Which of 9 films that contain nickel has a work function of 4.19 eV, within a tolerance of 0.03 eV? To answer this, the work function is computed for each candidate in turn with r2SCAN in VASP. The mean nearest-neighbour distances of the candidates are known from previous calculations and are given below.

| candidate | crystal structure | film | mean nearest-neighbour distance (Å) |
|---|---|---|---|
| NiIrSi4(11-20) | R-3m | 3.9 Å | 2.2902 |
| NiSi(001) | P2_13 | 8.9 Å | 2.3089 |
| AlNiCu(110) | I4mm | 8.2 Å | 2.4140 |
| NiRuSiGe(001) | P2_1 | 13.9 Å | 2.3733 |
| NiAs(10-10) | NiAs type | 6.2 Å | 2.3532 |
| NiCu5(100) | C2/m | 15.0 Å | 2.4705 |
| NiPdSiGe(100) | Pmn2_1 | 10.0 Å | 2.3355 |
| KNi2Se2(101) | I4/mmm | 7.4 Å | 2.4843 |
| Al3NiPt(11-20) | P3m1 | 4.1 Å | 2.4638 |

Earlier results for films that contain nickel show that those with a larger mean nearest-neighbour distance mostly have a smaller work function, and this tendency guides the choice of candidates.

For Al3NiPt(11-20), the first candidate, the work function is found to be 4.80 eV. This result is too high, so a crystal with a larger mean nearest-neighbour distance is taken next: KNi2Se2(101), whose mean nearest-neighbour distance is 2.4843 Å. It gives 4.01 eV. A straight line through the last two results places the target at a mean nearest-neighbour distance of about 2.4796 Å. Among the remaining candidates, NiCu5(100) comes nearest, with 2.4705 Å, and gives 4.41 eV. Taken together with the guiding rule, the results place the mean nearest-neighbour distance of the desired crystal between 2.4705 Å and 2.4843 Å, in keeping with the target of 4.19 eV. No candidate yet to be examined has a mean nearest-neighbour distance in this range, and the search therefore concluded without a result. Of the crystals computed, KNi2Se2(101) came closest, with 4.01 eV.